I wanted to find out which of 9 crystals that contain cadmium had a minimum optical phonon frequency of 27 cm⁻¹, within 2 cm⁻¹. The candidates were calculated one at a time with PW91 in SIESTA 5.4.2. The table below lists the bulk modulus of each candidate, taken from earlier calculations.

\begin{tabular}{lrr}
\hline
candidate & structure & bulk modulus (GPa) \\
\hline
Mg2CdSb2 & P-3m1 & 41.77 \\
Mg2ZnCdO4 & P4mm & 136.97 \\
Cd4PTe2Br & Pmm2 & 29.71 \\
CdHgTeS & P3m1 & 45.36 \\
HgCdTe2 & P3m1 & 38.92 \\
MgCdAsCl & P-6m2 & 44.01 \\
CdSe & wurtzite & 52.04 \\
Cd2Hg2Te3S & Pm & 39.88 \\
Cd3TeSeS & P3m1 & 46.40 \\
\hline
\end{tabular}

For crystals that contain cadmium, earlier results had shown that a higher bulk modulus mostly went with a higher minimum optical phonon frequency. The next candidate was chosen with this in mind. The first calculation was for Cd2Hg2Te3S, and the result was 20 cm⁻¹. This was too low, so a crystal with a higher bulk modulus was chosen next: CdSe, whose bulk modulus was 52.04 GPa. It gave 28 cm⁻¹. The result was within the tolerance, so this crystal was the one looked for.